Which of the crystals of space group P-3m1 has the wanted elastic constant C33

There are 14 crystals of space group P-3m1 to choose from. We want one whose elastic constant C33 is 67.49 GPa, to within 10.00 GPa. The elastic constant C33 is calculated for each candidate in turn, with MACE at the MACE-MPA-0+D3(BJ) level. Earlier calculations give the mean nearest-neighbour distance of each candidate. The table below lists them.

| candidate | mean nearest-neighbour distance (Å) |
|---|---|
| RbNaSeO4 | 1.94 |
| Sc2GaInSe6 | 2.64 |
| SrCa2S3 | 2.86 |
| Zr2Hf3Se10 | 2.68 |
| SrCa2Te3 | 3.18 |
| K3TaSb2O9 | 2.16 |
| LaIn2SbO6 | 2.18 |
| Mg2Al2Te2S3 | 2.42 |
| Zn3H4O5 | 1.36 |
| SiSn3Se8 | 2.66 |
| Rb2LiFeF6 | 2.19 |
| Al2HgSiO6 | 1.86 |
| AlInCu2O4 | 1.91 |
| GaInCu2O4 | 1.92 |

The choice is guided by earlier results for crystals of space group P-3m1. They show that a larger mean nearest-neighbour distance mostly comes with a lower elastic constant C33.

The first candidate is K3TaSb2O9. Its elastic constant C33 comes out as 285.07 GPa. Since the value is too high, we look for a larger mean nearest-neighbour distance. SrCa2Te3 has 3.18 Å. It gives 63.93 GPa. This crystal meets the target of 67.49 GPa within the tolerance. We stop here, after two runs.